Using the unnamed code with PBE, several runs were made to find the biaxial strain in the (001) plane at which TiV4Si3 (I4/mcm) has a density of 4.965 g/cm³, allowing a difference of 0.020 g/cm³. It should be kept in mind that runs are possible only at -3, -1.5, 0, +1.5 and +3 %.

Starting at −1.5 %, the calculated value is 5.295 g/cm³. At this stage the value is too high. Since stretching a crystal usually lowers its density, the search moved to +1.5 %, and the calculation there gave 5.088 g/cm³. The last two results suggest, using a straight line, that the target lies at about +3.3 %. The run at +3 %, the nearest available setting, gives 4.978 g/cm³. With this value inside the tolerance, the search is finished.

The following table gathers every run from this section, listed in the order they were made.

\begin{tabular}{lr}
\hline
strain (\%) & density (g/cm³) \\
\hline
-1.5 & 5.295 \\
1.5 & 5.088 \\
3 & 4.978 \\
\hline
\end{tabular}